One candidate at a time, optB88-vdW calculations in VASP 6.6.1 give the maximum zone-centre phonon frequency without LO shift of 9 crystals that contain antimony, with the aim of reaching 215.3 cm⁻¹ within 9.0 cm⁻¹.

Earlier calculations give the following volume per atom for each of the candidates.

\begin{tabular}{lrr}
\hline
candidate & structure & volume per atom (Å³) \\
\hline
LaSb & rock salt & 34.978 \\
Li3Sb & Fm-3m & 17.515 \\
K3Sb & Fm-3m & 37.044 \\
Sb2Se3 & R-3m & 27.700 \\
RbCdSb & P4/nmm & 34.355 \\
GaSb & zinc blende & 29.843 \\
Ga2InSbAs2 & P3m1 & 27.654 \\
Al2SbP & P3m1 & 25.155 \\
Al2SbAs & P3m1 & 26.694 \\
\hline
\end{tabular}

Since earlier results for crystals that contain antimony show that those with a larger volume per atom mostly have a lower maximum zone-centre phonon frequency without LO shift, the volume per atom of each candidate offered a guide to where its maximum zone-centre phonon frequency without LO shift would lie.

The first result is that of Li3Sb: 330.6 cm⁻¹. This is above the target, and Al2SbAs is chosen next for its larger volume per atom of 26.694 Å³. It yields 346.6 cm⁻¹. For Al2SbAs, the value moved away from the target. The volume per atom is evidently not the only factor, and the search continues. With the value too high, a candidate with a larger volume per atom follows. RbCdSb, whose volume per atom is 34.355 Å³, gives 135.1 cm⁻¹. According to a straight line through the last two results, a volume per atom of about 31.450 Å³ should meet the target. The closest of the remaining crystals is GaSb, with 29.843 Å³, which gives 209.4 cm⁻¹. With this, the search has found the crystal it was looking for after four runs.